Among 9 crystals of space group P6/mmm, the one with a maximum zone-centre phonon frequency without LO shift of 208 cm⁻¹, within 20 cm⁻¹, is sought. The maximum zone-centre phonon frequency without LO shift is calculated for one candidate at a time, with PET-OMat-S in UPET 0.3.1.

For each candidate, mean nearest-neighbour distance has already been calculated. The results are given in the table.

```
candidate  mean nearest-neighbour distance (Å)
TiB2                                      1.96
Hf4Zn3                                    2.75
YMn2Al3                                   2.65
CaHfNi10                                  2.46
PrCu3C2                                   2.30
Ti                                        2.71
YIn3Si2                                   3.02
HfB2                                      2.05
ZrB2                                      2.07
```

Earlier results are available for crystals of space group P6/mmm. They show that those with a larger mean nearest-neighbour distance mostly have a lower maximum zone-centre phonon frequency without LO shift, and the candidates are chosen accordingly. A first calculation is made for CaHfNi10. It gives 372 cm⁻¹. The value is too high. The next candidate, Ti, has a larger mean nearest-neighbour distance (2.71 Å). For it, 211 cm⁻¹ is obtained. This crystal is accordingly the one looked for, and no further crystals are examined.